This search looked for the strain along [001] under uniaxial stress that brought the uniaxial stress of Al4As3PO16 (I-4) to -1.14 GPa, with a tolerance of 0.10 GPa, using PET-MAD-S 1.6 in UPET. The set of settings at which runs could be made was restricted to -3, -1.5, +1.5 and +3 %.

A first calculation was made at +1.5 %. The result was 0.71 GPa. The run left the value too high. As more stretching needs more tensile stress, the setting was moved to -3 %, and the result was -1.14 GPa. The result lay close enough to the target of -1.14 GPa, so the search stopped here.